To establish the biaxial strain in the (001) plane that gives TiCu (P4/nmm) a mean nearest-neighbour distance of 2.5924 Å (tolerance 0.0010 Å), a series of PBEsol calculations was performed with VASP. Runs are available at 0, +0.75, +1.5 and +2.25 % and at no other settings.

The first calculation, at 0 %, gave 2.5655 Å. The next setting, +1.5 %, was selected on physical grounds: the value so far was too low, and stretching a crystal usually moves its atoms apart. This run gave 2.5829 Å.

A linear estimate based on the last two runs places the target near +2.32 %. We therefore calculated at +2.25 %, the closest available setting, and obtained 2.5927 Å. With this value inside the tolerance, the search was concluded.